Searching crystals of space group Cmcm for a chosen minimum optical phonon frequency

Here are 13 crystals of space group Cmcm. We want one whose minimum optical phonon frequency comes to 106.2 cm⁻¹, within 5.0 cm⁻¹. Candidates are calculated one after another with HSE06 in the unnamed code.

Previous work has computed the mean nearest-neighbour distance for each candidate. The table collects these values.

```json
[
  {"candidate": "ZrV2C", "mean nearest-neighbour distance (Å)": 2.27},
  {"candidate": "Ti2V", "mean nearest-neighbour distance (Å)": 2.62},
  {"candidate": "TiV2C", "mean nearest-neighbour distance (Å)": 2.20},
  {"candidate": "NbV2C", "mean nearest-neighbour distance (Å)": 2.23},
  {"candidate": "Ti3Ru", "mean nearest-neighbour distance (Å)": 2.62},
  {"candidate": "ZrGe2", "mean nearest-neighbour distance (Å)": 2.68},
  {"candidate": "ZrSn2", "mean nearest-neighbour distance (Å)": 2.96},
  {"candidate": "MgSiO3", "mean nearest-neighbour distance (Å)": 1.84},
  {"candidate": "MoSi2", "mean nearest-neighbour distance (Å)": 2.57},
  {"candidate": "ZrCu2", "mean nearest-neighbour distance (Å)": 2.62},
  {"candidate": "BaAsF", "mean nearest-neighbour distance (Å)": 2.59},
  {"candidate": "TiSi2", "mean nearest-neighbour distance (Å)": 2.49},
  {"candidate": "ZrPb2", "mean nearest-neighbour distance (Å)": 3.08}
]
```

Past calculations on crystals of space group Cmcm point to a trend. A larger mean nearest-neighbour distance mostly comes with a lower minimum optical phonon frequency. This guides the choice of candidates.

The first calculation is for ZrV2C. It yields 146.4 cm⁻¹.

The result is too high. The next pick is TiSi2, with a larger mean nearest-neighbour distance of 2.49 Å. It returns 199.1 cm⁻¹.

The guide misleads here. The result for TiSi2 moved away from the target, showing that the mean nearest-neighbour distance is not everything. We keep going. With the result too high, ZrPb2 is calculated next, as its mean nearest-neighbour distance of 3.08 Å is larger. The value obtained is 44.4 cm⁻¹.

The last two results define a straight line. It reaches the target at a mean nearest-neighbour distance of roughly 2.84 Å. ZrSn2, at 2.96 Å, is the nearest candidate left, and it gives 73.1 cm⁻¹.

Following a straight line through the last two points leads to a mean nearest-neighbour distance of about 2.82 Å. Among the remaining crystals, ZrGe2 is closest, at 2.68 Å. It yields 103.4 cm⁻¹.

This crystal is the one the search was looking for.